Control of band gap in HfTiO4 (I-4m2) by pressure

Using vdW-DF-cx in SIESTA 5.4.2, runs at several settings of the pressure are made until the band gap of HfTiO4 (I-4m2) lies within 0.01 eV of 2.07 eV. Calculations are available only at 0, 5, 10 and 20 GPa.

A first calculation at 0 GPa gives 2.20 eV. With the extreme setting already giving too high a value, only settings in one direction are left to test. Next is 10 GPa, with a result of 2.16 eV. The target is not yet reached in this direction. At 20 GPa, further on, the value is 2.07 eV. This run is within the tolerance, and the search concludes after three runs.